Question for this entry: at which strain along [001] under uniaxial stress does the mean nearest-neighbour distance of Mg2Cd2Te3Se (Cm) come to 2.6977 Å (within 0.0004 Å)? I answer it with PBEsol runs in GPAW. Runs are possible at -1.6, -0.8, 0, +0.8 and +1.6 % and at no other setting.

First setting tried: -1.6 %. Result: 2.6963 Å.

The current value is too low, and stretching a crystal usually moves its atoms apart. That points me to -0.8 %, which came out at 2.6985 Å.

No setting hits the target. -1.6 % and -0.8 % are neighbours, and 2.6977 Å lies between their results, but neither is within tolerance. The closest is -0.8 % with 2.6985 Å. A straight line between the two reaches 2.6977 Å at about -1.09 %.